**Finding the biaxial strain in the (001) plane that gives CaF2 (fluorite) the wanted band gap**

Goal: find the biaxial strain in the (001) plane at which the band gap of CaF2 (fluorite) is 7.021 eV, give or take 0.020 eV. The calculations are done with WC in SIESTA 5.4.2. Runs can only be done at the following settings: -1, 0, +1 and +2 %.

The first result, at 0 %, is 7.312 eV. The value is too high, but one run does not show the direction. We try +1 % next and get 7.167 eV. A straight line through the last two runs reaches the target at about +2.0 %. The nearest available setting is +2 %, which gives 7.015 eV. With that, the result is inside the tolerance and no further runs are needed.

Here are all the runs described above, in the order we did them:

| strain (%) | band gap (eV) |
|---|---|
| 0 | 7.312 |
| 1 | 7.167 |
| 2 | 7.015 |